Calculations with LDA in VASP determine the biaxial strain in the (001) plane at which the mean nearest-neighbour distance of Ga6SbN5 (Cm) comes to 1.969 Å, within 0.001 Å. The accessible settings are limited to 0, +1, +2 and +3 %.

The first run, at +3 %, gives 1.971 Å. Because stretching a crystal usually moves its atoms apart, a value that is too high calls for a move to +2 %. That setting gives 1.969 Å. The result is within the tolerance, so the search stops here, after two runs.